Lattice parameter a of SiC (P6_3mc) as a function of pressure

Calculations with Tersoff in LAMMPS are used to find the pressure that brings the lattice parameter a of SiC (P6_3mc) to 3.0118 Å within 0.0030 Å. Calculations are available only at the following settings: 0, 5, 10 and 15 GPa.

At 5 GPa, the initial run gives 3.0338 Å.

With the result too high, the next setting is chosen on the side indicated by physics: pressure usually shortens the lattice parameters. The run at 10 GPa returns 3.0139 Å. The result agrees with the target of 3.0118 Å within the tolerance, so no further runs are needed.